From a set of 10 crystals of space group P31m, a crystal with a mean nearest-neighbour distance of 2.027 Å is sought, with a tolerance of 0.030 Å. The mean nearest-neighbour distance is computed for one candidate at a time using PET-OMAD-S in UPET. The mean atomic mass is already known for each candidate and is listed in the following table.

```
candidate     mean atomic mass (u)
YSc3Al3In2N9                 36.69
MgZn5O6                      37.27
Cd6SeS5                      76.14
LiAl3Ag2Te6                  89.10
AlIn5N6                      57.09
Y2Ga3InN6                    48.82
Ti3Ta3Si2B                   83.71
AlGa2In3N6                   49.58
Al3GaIn2N6                   38.70
In6Sb3As2P                  102.92
```

Previous calculations on crystals of space group P31m show a tendency for the mean nearest-neighbour distance to be larger when the mean atomic mass is higher. This tendency informs the choice of the next candidate.

1. For Al3GaIn2N6, the first crystal considered, the calculation gives 1.941 Å.
2. This is too low, so a crystal with a higher mean atomic mass is chosen next: Y2Ga3InN6, with a mean atomic mass of 48.82 u. It gives 2.011 Å.

Y2Ga3InN6 meets the target with 2.011 Å, after two runs.